This search looks for a surface energy of 2.09 J/m², within 0.07 J/m², among 10 films with (001) faces, calculating one candidate at a time with vdW-DF-cx in SIESTA. For each candidate, the mean nearest-neighbour distance from earlier calculations is as follows:

| candidate | crystal structure | film | mean nearest-neighbour distance (Å) |
|---|---|---|---|
| MgO(001) | rock salt | 10.5 Å | 2.124 |
| NaCl(001) | rock salt | 8.4 Å | 2.815 |
| SnO2(001) | rutile | 8.0 Å | 2.044 |
| AlAu2(001) | I4/mmm | 17.5 Å | 2.744 |
| Al4Ni3(001) | C2/m | 9.1 Å | 2.399 |
| Ba2SnO4(001) | I4/mmm | 19.9 Å | 2.262 |
| Pd(001) | fcc | 5.9 Å | 2.729 |
| LuBi(001) | rock salt | 18.4 Å | 3.046 |
| ZnO(001) | rock salt | 10.7 Å | 2.126 |
| CdSb(001) | Pbca | 12.7 Å | 2.811 |

The choice draws on earlier results for films with (001) faces: there, a larger mean nearest-neighbour distance usually comes with a lower surface energy.

The search starts with CdSb(001), which gives 0.43 J/m². This is too low, so the next candidate has a smaller mean nearest-neighbour distance: SnO2(001), at 2.044 Å. It gives 2.12 J/m². This crystal fits the target, and no further candidates are needed.